For MgZnCdO3 (P3m1), the biaxial strain in the (11-20) plane that gives a mean nearest-neighbour distance of 2.135 Å, within 0.004 Å, is sought here with r2SCAN in VASP. The accessible settings are limited to -2, -1, 0, +1 and +2 %, and no intermediate values can be run.

At 0 %, the first run gives 2.167 Å. Physically, stretching a crystal usually moves its atoms apart. The value so far being too high, the next run uses -1 % and produces 2.144 Å. A run further on, at -2 %, follows because the last step went the right way but stopped short. It gives 2.122 Å. Since -2 % and -1 % are adjacent settings whose results enclose the target of 2.135 Å, no further setting can be tried, and neither result is within the tolerance. The closest value is 2.144 Å, from -1 %. By linear interpolation, the target would be reached at about -1.4 %.